Screening crystals of three elements for a specified longitudinal speed of sound

Calculations with MACE-MPA-0 in MACE 0.3.16 are used to find, among 8 crystals of three elements, one whose longitudinal speed of sound equals 8.298 km/s within 0.060 km/s. One candidate is calculated at a time. Values of volume per atom from earlier calculations are available for all candidates and are shown here.

\begin{tabular}{lr}
\hline
candidate & volume per atom (Å³) \\
\hline
Ti6GaPb (Pm-3) & 17.4 \\
TaAlCu (Imma) & 14.4 \\
Zr3CN2 (P-3m1) & 12.5 \\
WMoC (Pna2\_1) & 12.6 \\
Al2CuRh2 (P3m1) & 15.3 \\
GdRu3Si2 (P6/mmm) & 16.5 \\
ZrHf3Al12 (Amm2) & 17.0 \\
Sn3Te2S (P-3m1) & 30.0 \\
\hline
\end{tabular}

In earlier results for crystals of three elements, the longitudinal speed of sound was mostly lower when the volume per atom was larger. This tendency is used to select among the candidates.

The first calculation, for Al2CuRh2, yields 5.220 km/s.

Too low, so the search moves to a smaller volume per atom. WMoC, with 12.6 Å³, gives 6.295 km/s.

Since the result is below target, Zr3CN2 is chosen for its smaller volume per atom of 12.5 Å³. It gives 8.258 km/s.

This crystal is the one that was sought, and the search ends here.